### Finding the pressure that gives BN (R3m) the maximum zone-centre phonon frequency without LO shift I want

Which pressure brings the maximum zone-centre phonon frequency without LO shift of BN (R3m) to 1359 cm⁻¹, within 1 cm⁻¹, can be answered with rev-vdW-DF2 calculations in Quantum ESPRESSO 7.5, and that is what was done here. Only 0, 1.5, 3 and 4.5 GPa are available as settings for the runs.

A first calculation at 0 GPa comes out at 1345 cm⁻¹.

The first run used the setting at the very end of the range, and its result was too low, so the search continued with the settings on the only side left, beginning with 1.5 GPa. It gave 1352 cm⁻¹.

A straight line through the last two runs reaches the target at about 3.0 GPa. The nearest available setting is 3 GPa, which gives 1359 cm⁻¹.

That is within the tolerance of the target, so the search stops here.